This section determines the pressure that brings the lattice parameter a of Ge2SnSe3 (C2/m) to 20.5764 Å, to within 0.0400 Å, using PET-OMat-S as implemented in UPET. Calculations are available only at the settings 0, 1.5, 3 and 6 GPa.

The first run, at 1.5 GPa, gives 21.0721 Å.

At this stage the value was too high. It is known that pressure usually shortens the lattice parameters. The search therefore turned to 6 GPa, and the result was 20.5851 Å.

This is close enough to the target of 20.5764 Å, and the search stops.